# The share of Ge replaced by Si at which LiAlGe (half-Heusler) reaches a set entropy at 298 K

The entropy at 298 K of LiAlGe (half-Heusler) depends on the share of Ge replaced by Si. The aim is a value of 24.36 J/(K·mol of atoms), within 0.20 J/(K·mol of atoms). The runs use PBEsol in VASP. Calculations are available only at 0, 25, 50, 75 and 100 %.

Run 1 is at 25 % and gives 23.42 J/(K·mol of atoms). The result is too low. A single run cannot show the direction. The next run is at 75 %, and it gives 21.32 J/(K·mol of atoms). The last two runs define a straight line. It meets the target at about 3 %. The next run is at 0 %, the nearest available setting, and gives 24.49 J/(K·mol of atoms). The result matches the target of 24.36 J/(K·mol of atoms) within the tolerance. No further run is needed.